The aim is to find, among 10 crystals of space group R3m that contain arsenic, a crystal whose maximum zone-centre phonon frequency without LO shift is 357.4 cm⁻¹ to within 3.0 cm⁻¹. The maximum zone-centre phonon frequency without LO shift was computed with GFN1-xTB in tblite 0.8.0, one candidate at a time. For each candidate, the bulk modulus is already known from earlier calculations, as listed below.

| candidate | bulk modulus (GPa) |
|---|---|
| Al3Ga2As3P2 | 65.3 |
| AlGa4As4N | 64.0 |
| Al3In2As3P2 | 64.1 |
| Ga2In5As3P4 | 63.0 |
| Al2Ga5As5P2 | 60.4 |
| In5AsP4 | 64.5 |
| Al3Ga2As5 | 62.8 |
| Al5As3P2 | 68.2 |
| Al4Ga3As3P4 | 66.1 |
| AlGa4SbAs4 | 57.0 |

In earlier results for crystals of space group R3m that contain arsenic, the bulk modulus and the maximum zone-centre phonon frequency without LO shift mostly rise together, so that a higher bulk modulus goes with a higher maximum zone-centre phonon frequency without LO shift. We use this to pick candidates. Starting with Al4Ga3As3P4, we obtain a maximum zone-centre phonon frequency without LO shift of 413.9 cm⁻¹. The value lies above the target. A crystal with a lower bulk modulus is therefore next: Al3Ga2As5, whose bulk modulus is 62.8 GPa. It gives 359.1 cm⁻¹. The search is complete: this is the crystal being looked for.